### Adjustment of the maximum zone-centre phonon frequency without LO shift of Rh2O3 (R-3c) through the biaxial strain in the (0001) plane

The aim is to identify the biaxial strain in the (0001) plane for which the maximum zone-centre phonon frequency without LO shift of Rh2O3 (R-3c) equals 574 cm⁻¹ to within 2 cm⁻¹. This is addressed by calculations with UPET at the PET-OMat-S level. Runs can be carried out at 0, +1, +2 and +3 % and at no other settings.

The first calculation, at +3 %, gives 560 cm⁻¹. Since the value at the extreme setting used first was too low, the search was continued on the only remaining side, with +2 %. A value of 574 cm⁻¹ was obtained. The target value, 574 cm⁻¹, is thus reached within the tolerance, and the search was stopped.